Ge2Sn2Te3Se (Cm): setting the mean nearest-neighbour distance through the choice of strain along [001] under uniaxial stress

Which strain along [001] under uniaxial stress brings the mean nearest-neighbour distance of Ge2Sn2Te3Se (Cm) to 2.8878 Å, within 0.0030 Å? Calculations with PBE in GPAW can answer this. No settings other than -3, -2, -1 and 0 % can be used for the runs.

At 0 %, the calculation gives 2.8706 Å. Since the starting point was an extreme setting and the result was too low, the search can only move in one direction. The next candidate is -2 %, and it yields 2.8813 Å. Drawing a straight line through the two most recent points puts the target near -3.2 %, so the next run is at -3 %, the closest setting available, and it yields 2.8955 Å. This concludes the search without success. The results for -3 % and -2 % lie on either side of the target of 2.8878 Å, and no setting exists between them, but both miss the tolerance. Closest is -2 %, which gives 2.8813 Å. Linear interpolation puts the target at approximately -2.5 %.